## Adjusting strain along the line at right angles to a shortest lattice vector under uniaxial stress to reach a target band gap for SnO2 (single layer)

Search over strain along the line at right angles to a shortest lattice vector under uniaxial stress for SnO2 (single layer): the band gap should come to 3.430 eV within 0.010 eV. Calculations: rSCAN, VASP. The calculations used structures previously relaxed with PBEsol. Runs are limited to -1, 0, +1 and +2 %.

Starting at 0 %, the result is 3.396 eV.

The value is below the target, and the direction is not yet known. Second run at −1 % gives 3.455 eV. No setting meets the tolerance. The target of 3.430 eV lies between the results for −1 % and 0 %, two neighbouring settings, but neither is close enough. The closer one is −1 %, at 3.455 eV. A straight line between the two results reaches 3.430 eV at about −0.6 %.